A search among crystals that contain zinc for a prescribed band gap

Among 13 crystals that contain zinc, a crystal is sought whose band gap equals 3.81 eV to within 0.10 eV. Candidates are calculated one after the other with PBE+U in VASP 6.6.1. The calculations were performed on structures relaxed beforehand with PBE.

For all candidates, the mean atomic mass is available beforehand. The values are as follows.

| candidate | mean atomic mass (u) |
|---|---|
| ZnSiN2 (P2_1/c) | 30.37 |
| MgZnSeS (P3m1) | 50.18 |
| MgTi2ZnO6 (R3) | 28.14 |
| Zn2Cd3S5 (R3m) | 62.83 |
| ZnSiP2 (P-4m2) | 38.85 |
| ZnSiP2 (Ama2) | 38.85 |
| ZnIn2PbO6 (P-6m2) | 59.82 |
| ZnSnO3 (C2/m) | 46.42 |
| Mn2ZnCoF8 (P2/m) | 32.18 |
| ZnSiP2 (I-42d) | 38.85 |
| MgZnO2 (Pmn2_1) | 30.42 |
| ZnGeN2 (Pna2_1) | 41.51 |
| ZnGeAs2 (Pna2_1) | 71.96 |

In earlier results for crystals that contain zinc, the mean atomic mass and the band gap mostly move in opposite directions: a higher mean atomic mass goes with a smaller band gap. This is used to select candidates.

For ZnGeAs2, the first candidate, the calculated band gap is 0.17 eV.

The result lies below the target. Moving to a lower mean atomic mass, the next candidate is Mn2ZnCoF8, at 32.18 u, and it gives 2.97 eV.

Since the value is too low, a candidate with a lower mean atomic mass follows, namely MgTi2ZnO6 with 28.14 u. The calculation gives 3.86 eV.

This crystal is therefore the one sought, and the search ends.